We searched for the biaxial strain in the (010) plane at which CrPdO2 (C2/m) had a mean nearest-neighbour distance of 1.982 Å, allowing a deviation of 0.002 Å. All runs used MACE-MPA-0 in MACE. We restricted ourselves to -2.25, -1.5, -0.75 and 0 %, because no calculations could be carried out at any other setting.

We began with a run at 0 %, which gave 2.015 Å.
We were too high at this stage. Since stretching a crystal usually moves its atoms apart, we moved to -1.5 %, on the side that should correct this. That run gave 1.989 Å.
A straight line through the last two runs reached the target at about -1.90 %. The nearest setting available was -2.25 %, which gave 1.977 Å.
We had run out of settings to try. The two neighbouring settings -2.25 % and -1.5 % bracketed the target of 1.982 Å, yet both missed the tolerance. Of the two, -2.25 % came closer, giving 1.977 Å. A linear estimate between them put the target at roughly -1.94 %.